The aim was to find the biaxial strain in the (10-10) plane that brings the density of Te (P3_121) to 6.67 g/cm³, within 0.01 g/cm³. I calculated it with PBEsol+D3 in SIESTA 5.4.2. The answer has to come from runs at 0, +0.5, +1 and +1.5 %, as I cannot run at any other setting.

At 0 %, the first run gives 6.70 g/cm³.

So far the value is too high. Since stretching a crystal usually lowers its density, I moved to +1 %, which gives 6.64 g/cm³.

The linear estimate from the last two runs is about +0.50 %. I used +0.5 %, the nearest setting available, and it gives 6.67 g/cm³.

The result meets the target of 6.67 g/cm³ within the tolerance, so the search ends after three runs.